At which pressure does the band gap of AlGa5N6 (Cm) come to 2.750 eV, within 0.020 eV? This is determined here by calculations with rSCAN, carried out in GPAW 26.7.0. The calculations start from structures that had previously been relaxed with PBE. Only the settings 0, 2.5, 5 and 7.5 GPa were available for the runs.

A first calculation at 0 GPa returns 2.631 eV. The opening run sat at one end of the available settings, and the value it produced was too low. The remaining candidates all lie on one side, so 5 GPa comes next. Its result is 2.838 eV. A linear estimate from the last two results places the target near 2.9 GPa, so the next run is at 2.5 GPa, the closest available setting. It yields 2.737 eV. This is within the tolerance of the target, so the search ends here.